Searching crystals that contain tungsten for a target density of states near the Fermi level

Among 12 crystals that contain tungsten, we seek one whose density of states near the Fermi level equals 0.505 states/eV per atom within 0.020 states/eV per atom. The density of states near the Fermi level is computed with revPBE in GPAW, for a single candidate per run. We took the crystal structures from an earlier relaxation with PBEsol.

Each candidate is listed below with its mean atomic mass, which is known in advance.

| candidate | structure | mean atomic mass (u) |
|---|---|---|
| HfWO4 | P4/mmm | 71.1 |
| WMoSi | P3m1 | 102.6 |
| TiWSi2 | Imm2 | 72.0 |
| CuRuW2 | I4/mmm | 133.1 |
| W4MoN5 | P-6m2 | 90.1 |
| ZrHfWC3 | P3m1 | 81.6 |
| W2Mo | CdI2 type | 154.5 |
| WMoSi3Ge | Cm | 72.8 |
| NbWMo2 | P2/m | 117.2 |
| ReW3 | R-3m | 184.4 |
| ZrNbWC3 | P3m1 | 67.3 |
| Ti2W3CN4 | P3m1 | 71.5 |

Earlier results for crystals that contain tungsten show that those with a higher mean atomic mass mostly have a higher density of states near the Fermi level. This guides the choice of the next candidate.

We start with ReW3 and obtain a density of states near the Fermi level of 0.705 states/eV per atom.

Since we are above the target, we move to a lower mean atomic mass. W2Mo, at 154.5 u, gives 0.495 states/eV per atom.

This crystal is therefore the one we were looking for, and the search ends after two runs.